The pressure is varied until the calculated density of Zr2Pb4Sb2O13 (Imm2) comes within 0.02 g/cm³ of 8.31 g/cm³. All runs use PBEsol in VASP. Runs are restricted to the settings 0, 3, 6 and 9 GPa.

The search begins at 0 GPa, where the result is 7.99 g/cm³. At this stage the result was too low. It is known that pressure raises the density. Accordingly, the search moved to 6 GPa, where the calculated value was 8.32 g/cm³. As this is within the tolerance of the target value, no further runs were made. The search required two runs.